This search covers 9 crystals of space group C2/m. The target is a minimum direct gap of 0.739 eV, within 0.100 eV. We run PBE in VASP for one candidate at a time.

We already know the volume per atom of every candidate from earlier calculations:

```
candidate   volume per atom (Å³)
Y6TaNbO14                  13.39
Sc2AlGaN4                  10.32
Sr2ScTaO6                  13.45
TiPt2SnS8                  21.60
Sc2Si2O7                   11.82
MgBe2Pb2S5                 24.63
Mg6ZnCdO8                  10.20
NbCuO3                     15.71
Pb3TeSe2                   31.81
```

Which candidate comes next? For crystals of space group C2/m, earlier results help. A larger volume per atom there mostly means a smaller minimum direct gap. We start with Sc2AlGaN4. Its minimum direct gap comes out as 1.647 eV. The value is above the target. So the next crystal should have a larger volume per atom. NbCuO3 has 15.71 Å³, and it gives 1.147 eV. We draw a straight line through the last two results. It points to a volume per atom of about 20.11 Å³. The closest remaining crystal is TiPt2SnS8 (21.60 Å³). Its result is 0.689 eV. So this crystal is the one we wanted. We stop.